# A search among crystals that contain potassium for a given formation energy

We look for a crystal among 11 crystals that contain potassium whose formation energy is -2.7354 eV/atom, to within 0.0700 eV/atom. Each candidate is calculated in turn with SevenNet-l3i5, using SevenNet.

Previous calculations have established the volume per atom of each candidate. These values are collected here.

| candidate | structure | volume per atom (Å³) |
|---|---|---|
| KAg2AsO4 | I-42m | 16.229 |
| KHgCl3 | cubic perovskite | 30.466 |
| K2TiAgF6 | Fm-3m | 17.129 |
| K5AgSe3 | P-62m | 37.094 |
| KNaNb2O6 | R3 | 13.363 |
| KBrO4 | I4_1/a | 17.621 |
| KAgF3 | cubic perovskite | 17.004 |
| KNaTa2S6 | P4/mmm | 22.688 |
| K3SiBr7 | P4/mbm | 34.867 |
| KLiTa2O6 | Cmmm | 12.708 |
| KInBP2HO9 | P-1 | 12.610 |

In earlier results for crystals that contain potassium, crystals with a larger volume per atom were mostly found to have a higher formation energy. This is taken into account when selecting the next candidate.

The search begins with K3SiBr7. Its calculated formation energy is -1.2917 eV/atom.

That is above the target, so we choose K2TiAgF6, whose volume per atom of 17.129 Å³ is smaller. It gives -2.7374 eV/atom.

This crystal therefore meets the requirement, which completes the search.